## Finding the thickness of a film with (110) faces that gives MgSiN2 (I-42d) a chosen mean nearest-neighbour distance

For MgSiN2 (I-42d), the question is at which thickness of a film with (110) faces the mean nearest-neighbour distance reaches 1.783 Å, within 0.002 Å. Calculations with MACE-MPA-0 in MACE 0.3.16 answer it one run at a time. Only the following settings can be computed: 4.9, 6.5, 8.2 and 9.8 Å.

The first run, at 4.9 Å, gives 1.772 Å. The first run already used a setting at one end of the available range, and its result came out too low. That leaves only settings on one side to try, so the next run uses 6.5 Å. It gives 1.783 Å. That result lies within the tolerance, and the search ends here, after two runs.